### Tuning the volume per atom of YAgO2 (P6_3/mmc) by biaxial strain in the (0001) plane

I sought the biaxial strain in the (0001) plane at which the volume per atom of YAgO2 (P6_3/mmc) comes to 17.64 Å³ with a tolerance of 0.04 Å³, running PBE calculations in VASP 6.6.1 at several settings. The available data are limited to the settings 0, +1.2, +2.4 and +3.6 %.

At 0 %, the starting point, the result is 16.81 Å³. The value so far is too low. Since stretching a crystal usually gives it more volume, I move to +1.2 %, which gives 17.10 Å³.

On a linear estimate from the last two runs, the target lies at about +3.4 %. The next run was therefore at +3.6 %, which is as close as the settings allow, and it gives 17.67 Å³. With this result inside the tolerance, no further runs are needed. The search took three runs.